The question is at which strain along [0001] under uniaxial stress the volume per atom of CdSe (wurtzite) reaches 28.16 Å³, within 0.03 Å³. We answer it with PBEsol calculations in GPAW 26.7.0. We can only run the calculation at a fixed set of settings, namely -3, -1.5, 0, +1.5 and +3 %.

Our first setting is 0 %, and it gives 28.02 Å³. The value so far is too low. We know that stretching a crystal usually gives it more volume, so the next setting should lie on the side that corrects this. That points to +1.5 %, which gives 28.17 Å³. So the result falls within the tolerance, and the search is finished after two runs.